Selecting from crystals of space group R-3m by elastic constant C44

We seek, among 10 crystals of space group R-3m, a crystal with an elastic constant C44 of 59 GPa. A deviation of 7 GPa is accepted. Each candidate is calculated separately with PET-OMat-S, using UPET. We begin with known results. Earlier calculations provide the mean nearest-neighbour distance of each candidate, as listed below.

\begin{tabular}{lr}
\hline
candidate & mean nearest-neighbour distance (Å) \\
\hline
Li3PdRu3O8 & 2.0824 \\
LiAl2CuPd4 & 2.6097 \\
ZrMn2Ru4Mo & 2.6359 \\
Y2AlAg5 & 2.9303 \\
AgAu4 & 2.9233 \\
Zr3TaC4 & 2.3058 \\
Pb5TeSe4 & 3.1317 \\
InPb & 3.4530 \\
Sc6InN7 & 2.2643 \\
Ta4VC5 & 2.1982 \\
\hline
\end{tabular}

The choice is guided by a trend. For crystals of space group R-3m, those with a larger mean nearest-neighbour distance mostly show a lower elastic constant C44.

A first calculation, for InPb, gives an elastic constant C44 of 5 GPa.

The value is too low. A smaller mean nearest-neighbour distance is called for, so Pb5TeSe4 comes next (3.1317 Å). The result is 35 GPa.

A linear estimate from the last two results points to a mean nearest-neighbour distance near 2.8747 Å. The closest candidate left is AgAu4, with 2.9233 Å. Its value is 10 GPa.

Against expectation, AgAu4 moved away from the target. The mean nearest-neighbour distance is a useful guide, but not a complete one. We proceed. The next candidate, ZrMn2Ru4Mo, has a smaller mean nearest-neighbour distance (2.6359 Å), as the last result was too low. It gives 61 GPa.

This crystal meets the requirement, and the search ends.